## Finding the biaxial strain in the (100) plane that gives Mo2SeS3 (C2/m) a target volume per atom

We ask at which biaxial strain in the (100) plane the volume per atom of Mo2SeS3 (C2/m) reaches 19.10 Å³, within 0.04 Å³. We answer this with PET-MAD-S 1.6+D3(BJ) calculations in UPET 0.3.1. Calculations are available only at -0.8, 0, +0.8 and +1.6 %.

The first run, at -0.8 %, gives 18.34 Å³. The current result is too low. It is known that stretching a crystal usually gives it more volume. This points to 0 %, which yields 18.61 Å³. A linear estimate from the last two runs points to about +1.45 %. We run the closest available setting, +1.6 %. This yields 19.12 Å³. The search is complete after three runs, as this result lies within the tolerance.